Problem: which of 10 crystals of space group C2/c has a band gap of 1.13 eV, within 0.20 eV? The band gap is calculated with HSE06 in VASP 6.6.1, one candidate at a time. All structures come from an earlier relaxation with PBE, a different method. Each candidate's mean atomic mass is listed here:

```json
[
  {"candidate": "Li2ZrO3", "mean atomic mass (u)": 25.5},
  {"candidate": "CuSbS2", "mean atomic mass (u)": 62.4},
  {"candidate": "AgSbS2", "mean atomic mass (u)": 73.4},
  {"candidate": "Ag2CO3", "mean atomic mass (u)": 46.0},
  {"candidate": "Hg2As3I", "mean atomic mass (u)": 125.5},
  {"candidate": "Nb2O5", "mean atomic mass (u)": 38.0},
  {"candidate": "CaNiSi2O6", "mean atomic mass (u)": 25.1},
  {"candidate": "SiO2", "mean atomic mass (u)": 20.0},
  {"candidate": "FeH2SeO5", "mean atomic mass (u)": 24.1},
  {"candidate": "Zr2TiSnS8", "mean atomic mass (u)": 50.5}
]
```

For crystals of space group C2/c, earlier results suggest that a higher mean atomic mass mostly comes with a smaller band gap. The candidates are picked with this in mind.

1. Candidate one, AgSbS2, has a band gap of 2.10 eV.
2. Since the value is too high, the search moves to a higher mean atomic mass. The choice is Hg2As3I (125.5 u), which gives 1.26 eV.

The search therefore ends here, after two runs, with the crystal that reaches 1.13 eV.